## A target ionisation energy among films that contain oxygen

We are looking among 9 films that contain oxygen for one with an ionisation energy of 7.0 eV, give or take 0.1 eV. Each candidate is calculated separately with PBE+D4 in CP2K 2026.2. We already have the mean nearest-neighbour distance for all candidates from earlier calculations. Here they are.

| candidate | crystal structure | film | mean nearest-neighbour distance (Å) |
|---|---|---|---|
| Bi2TeO2(101) | I4/mmm | 11.5 Å | 2.4457 |
| Al2O3(0001) | R-3c | 6.5 Å | 1.7819 |
| MgO(11-20) | P6_3/mmc | 5.2 Å | 2.0012 |
| CaSO4(110) | F-43m | 6.0 Å | 1.6209 |
| Bi2SeO2(101) | I4/mmm | 11.2 Å | 2.3810 |
| ZnO(10-10) | – | 8 Å, O at the surface | 1.9186 |
| Li2In2S3O(11-20) | – | 8 Å, O at the surface | 2.2102 |
| SiO2(001) | rutile | 6.7 Å | 1.7103 |
| KBrO3(11-20) | R3m | 5.9 Å | 1.9153 |

Among films that contain oxygen, a larger mean nearest-neighbour distance has mostly gone with a lower ionisation energy in earlier results. That guides which candidate we try.

The first calculation, for Bi2TeO2(101), gives an ionisation energy of 4.0 eV. The result falls short, so we pick SiO2(001), whose mean nearest-neighbour distance is smaller at 1.7103 Å. We get 7.0 eV. So this crystal is the one we were looking for.